We calculate the density of Hf3CN2 (P-3m1) with PET-OMat-S in UPET at several values of the strain along [0001] under uniaxial stress until it equals 13.36 g/cm³ within 0.01 g/cm³. Runs can be made at -2, -1, 0, +1 and +2 % only.

A first run at 0 % yields 13.30 g/cm³.

Value too low. Since stretching a crystal usually lowers its density, next: −1 %, giving 13.37 g/cm³. −1 % meets the target with 13.37 g/cm³. Total: two runs.